Which of the films with (110) faces that contain selenium has the wanted ionisation energy

The aim is to identify, among 10 films with (110) faces that contain selenium, a crystal with an ionisation energy of 4.678 eV within 0.060 eV, calculating the ionisation energy of one candidate after another with PBEsol in GPAW. Earlier calculations give the mean nearest-neighbour distance of each candidate, as listed in the table below.

| candidate | crystal structure | film | mean nearest-neighbour distance (Å) |
|---|---|---|---|
| LiGaSe2(110) | I-42d | 10.4 Å | 2.41 |
| InCuSe2(110) | I-42d | 10.2 Å | 2.42 |
| MgZnSe2(110) | I-42d | 8.2 Å | 2.43 |
| Zn5Se2S3(110) | – | 10 Å, Se at the surface | 2.30 |
| CaSe(110) | rock salt | 10.4 Å | 2.87 |
| ZnSe(110) | zinc blende | 8.0 Å | 2.39 |
| Pb3SeS2(110) | I4/mmm | 9.0 Å | 2.88 |
| GaInTl2Se4(110) | P2/m | 13.6 Å | 2.60 |
| InAgSe2(110) | I-42d | 6.4 Å | 2.55 |
| LiAsSe2(110) | C2/m | 5.4 Å | 2.45 |

Earlier results for films with (110) faces that contain selenium point to a tendency for the ionisation energy to be lower when the mean nearest-neighbour distance is larger, and the search makes use of this.

1. The search opens with InCuSe2(110), for which the result is 5.018 eV.
2. As the result is too high, the search moves to a larger mean nearest-neighbour distance and takes InAgSe2(110) (2.55 Å), which comes out at 5.630 eV.
3. For InAgSe2(110) the result departed from the target against expectation, showing that the mean nearest-neighbour distance is only part of the picture. The search carries on from here. To bring the result down, a crystal with a larger mean nearest-neighbour distance is needed, and CaSe(110), with a mean nearest-neighbour distance of 2.87 Å, gives 4.272 eV.
4. Since the result lies below the target, the next candidate should have a smaller mean nearest-neighbour distance. The crystal GaInTl2Se4(110), with 2.60 Å, gives 4.698 eV.

With this the result falls inside the tolerance, which identifies the crystal that was looked for.